Among 11 crystals of four elements, we look for one with a mean nearest-neighbour distance of 2.33 Å ± 0.03 Å. Candidates are calculated one by one with HISS in the unnamed code. Known values of mean atomic mass for all candidates:

```
candidate    structure  mean atomic mass (u)
Ga2Cu2Se3S          C2                  66.9
Ti4Ni3PtGe4      P-43m                  71.1
NiCuPd2Sn4        C2/m                 101.2
Zr2HfAlN          Cmcm                  80.4
In2Cu2SnSb       P-4m2                  99.5
Sr2NiCuSb2       P-6m2                  90.2
ZnInAsTe           R3m                  95.7
Cu2ZnSnS4          I-4                  54.9
Nb2MoCN2        I4/mmm                  53.6
TaAl2N3O          Immm                  41.8
Al2Cu2SeS3          C2                  44.5
```

Earlier results for crystals of four elements show that those with a higher mean atomic mass mostly have a larger mean nearest-neighbour distance. This guides the choice. For Sr2NiCuSb2, the first candidate, the calculated mean nearest-neighbour distance is 2.83 Å. The value is too high. Moving to a lower mean atomic mass, we take Nb2MoCN2, whose mean atomic mass is 53.6 u, and obtain 2.10 Å. The last two results, joined by a straight line, point to a mean atomic mass of roughly 65.1 u. Among those left, Ga2Cu2Se3S is closest at 66.9 u, and its result is 2.34 Å. This crystal is the one that was looked for, so the search ends after three runs.